Which of 11 crystals of three elements has a Debye temperature of 547.7 K, within 10.0 K? The Debye temperature is calculated for one candidate at a time with MACE-MPA-0 in MACE. For each candidate, the volume per atom has already been calculated. These values are as follows.

```
candidate	structure	volume per atom (Å³)
LaMg2Al3	P6/mmm	21.6
ScSbO4	I4_1/amd	13.4
CoNi2Cu4	Imm2	11.5
Mg6Te5Se	P31m	33.1
Ta3WC4	Pm-3m	11.0
Fe2Mo2N	P4/mmm	12.0
Sr4As2O	I4/mmm	27.9
NbCo4W	F-43m	12.4
MnFePd2	Pmmm	14.5
Ca3GeS	Pnma	28.4
Al12Ag3Au	Im-3m	16.6
```

The selection is guided by a trend seen in earlier results for crystals of three elements: those with a larger volume per atom tend to have a lower Debye temperature.

The first result, for Mg6Te5Se, is 197.9 K. Since the value falls short of the target, the next candidate has a smaller volume per atom. This is Ta3WC4 (11.0 Å³), which yields 541.7 K. Since the value is sufficiently close to the target of 547.7 K, this is the crystal that was being looked for. The search required two runs.